## Picking a crystal by effective hole mass among crystals of space group P3m1 that contain sulfur

Task: among 9 crystals of space group P3m1 that contain sulfur, find one with an effective hole mass of 0.41 mₑ, within 0.02 mₑ. Each candidate is calculated separately with vdW-DF-C09 in SIESTA.

For each candidate, the minimum direct gap was obtained in earlier calculations. The values are collected here.

<table>
<tr><th>candidate</th><th>minimum direct gap (eV)</th></tr>
<tr><td>Mg2SeS</td><td>2.641</td></tr>
<tr><td>ScGe2SbS5</td><td>0.782</td></tr>
<tr><td>ZrHf2Se5S</td><td>0.951</td></tr>
<tr><td>CdZnS2</td><td>1.346</td></tr>
<tr><td>In4Se3S</td><td>0.308</td></tr>
<tr><td>W2Se3S</td><td>1.353</td></tr>
<tr><td>Cd2SeS</td><td>0.678</td></tr>
<tr><td>Al4Te2SeS</td><td>1.130</td></tr>
<tr><td>MgZn2SeS2</td><td>1.751</td></tr>
</table>

To pick the next candidate, we use a trend seen in earlier results for crystals of space group P3m1 that contain sulfur: a larger minimum direct gap mostly comes with a larger effective hole mass.

1. First, W2Se3S is calculated, giving 0.79 mₑ.
2. Too high. A smaller minimum direct gap is needed, so Cd2SeS (0.678 eV) is next, giving 0.30 mₑ.
3. From a linear estimate based on the last two results, the target lies near a minimum direct gap of 0.830 eV. We take ScGe2SbS5 (0.782 eV) and get 0.56 mₑ.

The search ends here with no crystal found. The results and the guiding rule indicate that reaching the target of 0.41 mₑ would need a minimum direct gap between 0.678 eV and 0.782 eV. None of the remaining candidates has a minimum direct gap in that interval. Closest was Cd2SeS, at 0.30 mₑ.